My aim was to find the share of Se replaced by S for which the lattice parameter a of BiSbTe2Se (R3m) comes to 7.29 Å with an accuracy of 0.01 Å. I did this with PBE+D3(BJ) in Quantum ESPRESSO. The settings available to me were 0, 33.3, 66.7 and 100 %, and no others.

My first run, at 33.3 %, gave 7.32 Å.

Since the result was too high and a single run did not show the direction, I ran a second calculation at 66.7 %, which gave 7.29 Å.

Because this result is within the tolerance of the target, I did not need any further runs.